## Search for a target density of states near the Fermi level among crystals that contain niobium

Question: which of the 16 crystals that contain niobium has a density of states near the Fermi level of 0.227 states/eV per atom, within 0.050 states/eV per atom? I calculate the density of states near the Fermi level with PBEsol in the unnamed plane-wave code, one candidate at a time. Earlier calculations give the following mean nearest-neighbour distance for the candidates:

```
candidate	structure	mean nearest-neighbour distance (Å)
NbWO4	I-4m2	1.987
Ta4NbC4	I4/m	2.131
HfNb	Cm	2.826
NbVMo2	F-43m	2.703
TiNb2Si6	C222	2.558
ZrNb2CN2	P3m1	2.214
TiNb2	CdI2 type	2.777
Nb7W	I4/mmm	2.809
Nb2N3	P-3m1	1.846
TaNbC2	R-3m	2.216
TaNbMo4	Cmmm	2.729
Nb2InC	P6_3/mmc	2.384
Nb3Ru	Fm-3m	2.764
TiTaNbN3	I4mm	2.123
ErNb	WC type	3.085
HfTiNbN3	I4mm	2.125
```

Earlier results for crystals that contain niobium show that those with a larger mean nearest-neighbour distance mostly have a higher density of states near the Fermi level. I use this to choose the next candidate. Run 1 is HfNb, giving 1.450 states/eV per atom. Too high. I switch to a smaller mean nearest-neighbour distance, choosing Nb2InC at 2.384 Å: 0.439 states/eV per atom. Drawing a straight line through the last two points, I expect the target near a mean nearest-neighbour distance of 2.291 Å. I take TaNbC2 (2.216 Å) and get 0.335 states/eV per atom. Taking the last two results as a straight line, the target lies at a mean nearest-neighbour distance near 2.042 Å, so I calculate NbWO4 (1.987 Å) next: 0.234 states/eV per atom. It matches 0.227 states/eV per atom within the tolerance, so this is the crystal I wanted.